**A search among crystals of space group P-3m1 for a chosen maximum zone-centre phonon frequency without LO shift**

r2SCAN calculations in the unnamed plane-wave code, done one candidate at a time, are used to find which of 11 crystals of space group P-3m1 has a maximum zone-centre phonon frequency without LO shift within 20.00 cm⁻¹ of 669.39 cm⁻¹.

The volume per atom of each candidate is known from earlier calculations and is listed in the table below.

```
candidate,volume per atom (Å³)
Ba3MgNb2O9,13.7
Al3Ni2,13.5
In3Ni2,17.6
ZrTa2C3,11.7
ScInCu2O4,13.2
Ge3Sn,25.8
AlCu2Pt,13.4
TaMo2C2N,10.6
Ga2Ni,13.9
BaSr2MgSi2O8,13.1
PtRh,14.6
```

For crystals of space group P-3m1, earlier results suggest that the maximum zone-centre phonon frequency without LO shift is mostly lower where the volume per atom is larger. We use this as a guide.

The search begins with In3Ni2, for which the maximum zone-centre phonon frequency without LO shift is 208.41 cm⁻¹. This is too low, so we move to a crystal with a smaller volume per atom: ZrTa2C3, with 11.7 Å³. It gives 658.23 cm⁻¹. That is within the tolerance, so the search ends with this crystal.